This search goes through 13 crystals of 5 elements looking for a bulk modulus of 231.08 GPa (tolerance 4.00 GPa). Each candidate is calculated on its own, using PET-MAD-S 1.6 in UPET 0.3.1.

Each candidate's volume per atom is known from previous calculations and listed below.

| candidate | structure | volume per atom (Å³) |
|---|---|---|
| ZnCdSnPbAs4 | I-4 | 27.5 |
| Zn3Al3Sb2AsSe3 | Cm | 25.1 |
| Al5Ga2InSb2As6 | Pm | 25.1 |
| Al2GaInSbAs3 | P2_1 | 25.7 |
| ZrTiTa2Si3Ge | Pm | 16.5 |
| Zr3HfNbC3N2 | Imm2 | 12.3 |
| Ga4In6SbAs3P6 | Pm | 25.2 |
| Al5In2SbAsP5 | Cm | 23.4 |
| Al5InSbAs3P2 | Cm | 23.9 |
| CdCu2SnSe2S2 | P1 | 22.8 |
| TiZnCu2Se2S2 | Fmm2 | 20.3 |
| Mg3Zn6Cd3Se11S | P31m | 24.8 |
| Zn2Pb2SbAsP2 | P1 | 26.6 |

For crystals of 5 elements, past results show volume per atom and bulk modulus mostly moving in opposite directions: a larger volume per atom, a lower bulk modulus. That steers the search.

1. We started with Al2GaInSbAs3. Its bulk modulus comes out at 59.87 GPa.
2. Too low, so we chose Zr3HfNbC3N2, with a smaller volume per atom of 12.3 Å³. It gives 233.68 GPa.

That matches 231.08 GPa within the tolerance, so this is our crystal.